Among 11 crystals of space group Cmcm that contain nitrogen, a crystal with a volume per atom of 11.6 Å³, within 0.3 Å³, was sought. The volume per atom was calculated for one candidate at a time with r2SCAN in VASP. The candidates and their known values of mean atomic mass are given in the table below.

```
candidate,mean atomic mass (u)
Ti3CN2,30.6
BiCN2F,53.6
V3GeN,47.9
Sr2AuN,96.6
Zr2HfAlN,80.4
LaCN2F,39.6
Hf3CN2,95.9
Sc3AlInN5,34.7
HfTi2AlN,63.0
Ca2AuN,72.8
CrNO4,21.7
```

Among crystals of space group Cmcm that contain nitrogen, a higher mean atomic mass has mostly gone with a larger volume per atom in earlier results, and the selection was made accordingly.

The calculation for Zr2HfAlN, taken first, yields 17.2 Å³. This is above the target, so a crystal with a lower mean atomic mass was chosen next: V3GeN, whose mean atomic mass is 47.9 u. It gives 11.8 Å³. This crystal is the one sought, and the search ends after two runs.